For HfZn2SnO6 (R3), we vary the biaxial strain in the (10-10) plane until the band gap matches 4.15 eV to within 0.01 eV, calculated with HSE06@PBE in GPAW 26.7.0. The structures used here were obtained from an earlier relaxation with PBE. No setting other than -1.6, -0.8, 0, +0.8 and +1.6 % can be sampled.

The first run, at -0.8 %, gives 4.33 eV.

This is too high, and one run does not show which direction lowers it. A second run at 0 % gives 4.27 eV.

A straight line through the last two runs reaches the target at about +1.60 %. The nearest available setting, +1.6 %, gives 4.15 eV.

This lies within the tolerance, and the search ends after three runs.

The table below summarizes every run in chronological order.

| strain (%) | band gap (eV) |
|---|---|
| -0.8 | 4.33 |
| 0 | 4.27 |
| 1.6 | 4.15 |